Screening crystals of space group Cmmm for a set value of maximum zone-centre phonon frequency without LO shift

Candidates from a set of 10 crystals of space group Cmmm are calculated in turn, with PET-OMAD-S in UPET 0.3.1, until one has a maximum zone-centre phonon frequency without LO shift within 20 cm⁻¹ of 441 cm⁻¹.

For all candidates, the mean atomic mass is known in advance. The values are as follows.

| candidate | mean atomic mass (u) |
|---|---|
| MoTe2O9 | 41.26 |
| Ba3SrSi8 | 60.36 |
| TiNbGe2 | 71.51 |
| ZrTi2TaSi4 | 60.03 |
| HfWS4 | 81.76 |
| RuSiO4 | 32.19 |
| Si3SnO8 | 27.58 |
| Ta2O5 | 63.13 |
| WSnO4 | 61.09 |
| WSiGe | 94.85 |

The choice is guided by earlier results for crystals of space group Cmmm. In these, a higher mean atomic mass mostly accompanies a lower maximum zone-centre phonon frequency without LO shift.

The search starts with MoTe2O9, which gives 849 cm⁻¹.

Since the value is too high, the search moves to a higher mean atomic mass. HfWS4, with 81.76 u, gives 449 cm⁻¹.

The target was 441 cm⁻¹. This crystal meets it within the tolerance, so the search stops here.